Determination of the biaxial strain in the (001) plane at which SiGe5 (Imm2) attains a target maximum zone-centre phonon frequency without LO shift

It was to be determined at which biaxial strain in the (001) plane the maximum zone-centre phonon frequency without LO shift of SiGe5 (Imm2) comes to 400 cm⁻¹ within 1 cm⁻¹. Calculations were performed with the unnamed plane-wave code at the r2SCAN level. For this search, computations are limited to the settings -0.75, 0, +0.75 and +1.5 %.

The first run, at 0 %, gave 395 cm⁻¹. With the value below the target and only one run available, a second point was required. At +1.5 %, 385 cm⁻¹ was obtained. The last two results, joined by a straight line, place the target at about -0.75 %. At -0.75 %, the nearest setting available, 400 cm⁻¹ was obtained. This lies within the tolerance, and the search is ended.